10 crystals that contain sulfur are candidates. Goal: density 4.967 g/cm³ within 0.200 g/cm³. The density of each is computed in turn with r2SCAN+rVV10 in VASP.

Candidates and their known mean atomic mass:

```
candidate    structure  mean atomic mass (u)
HfSeS             P3m1                  96.5
MnPS3             C2/m                  36.4
Cd3Bi2S2Cl8       C2/m                  73.5
Cr2SI2O           Pmm2                  67.6
Zn4Te3S          P-43m                  84.5
Sn8Te3Se4S          Pm                 105.0
CaS          rock salt                  36.1
ReTeS           P6_3mc                 115.3
PbS           P6_3/mmc                 119.6
NiPS3             C2/m                  37.2
```

Among crystals that contain sulfur, a higher mean atomic mass mostly goes with a higher density, according to earlier results. The search uses this.

Sn8Te3Se4S is calculated first: 6.020 g/cm³. Above target. Zn4Te3S, whose mean atomic mass is lower at 84.5 u, gives 5.432 g/cm³. A straight line through the last two results puts the target at a mean atomic mass of about 68.3 u. Nearest among those left: Cr2SI2O (67.6 u), giving 4.842 g/cm³. This crystal satisfies the search for 4.967 g/cm³. Total: three runs.